Which biaxial strain in the (0001) plane gives Ga2SbP (R3m) a density of 5.039 g/cm³, within 0.010 g/cm³? Runs with PET-MAD-S 1.6 in UPET settle this. The runs are restricted to -3, -2, -1 and 0 %, and no other settings are available.

Starting at 0 %, the calculation gives 4.965 g/cm³. The current result is too low. Given that stretching a crystal usually lowers its density, -2 % is the sensible next choice, and it yields 5.119 g/cm³. A straight line through the two latest results meets the target near -1.0 %, so the next run is at -1 %: 5.041 g/cm³. That lies within the tolerance, and the search is complete after three runs.